For Ba3ZrTi2O9 (P-3m1), we search for the share of Ba replaced by Sr that yields a lattice parameter c of 7.0676 Å, allowing a deviation of 0.0060 Å. Each trial is a calculation with MACE-MPA-0+D3(BJ) in MACE 0.3.16. Runs can be made at 0, 33.3, 66.7 and 100 %, but not at values in between or beyond these.

Starting at 33.3 %, we obtain 7.0299 Å. This is too low, and a single run does not tell us which way to move, so a second run is made at 66.7 %. It gives 6.9700 Å. A linear estimate from the last two runs places the target at roughly 12 %, so the next run is at the nearest available setting, 0 %. It gives 7.0718 Å. Since this is within the tolerance, no further runs are needed, and the search ends after three runs.